The question is at which biaxial strain in the (0001) plane the band gap of SiO2 (P6_222) reaches 5.365 eV, within 0.009 eV. I answered it with PBEsol calculations in SIESTA. The crystal structures had been relaxed with PBE before these calculations. Runs are possible only at 0, +1, +2 and +3 %.

Starting at 0 % gives 5.540 eV.
With the first run at the limit of the range giving a value that was too high, every remaining setting lies on one side of it. Next in line was +1 %, which gave 5.499 eV.
The value moved toward the target but did not reach it. At +2 %, further along, it is 5.444 eV.
From a straight line through the last two points, the target falls at about +3.4 %. At +3 %, the nearest setting, the result is 5.364 eV.
This lies within the tolerance of the target, which ends the search.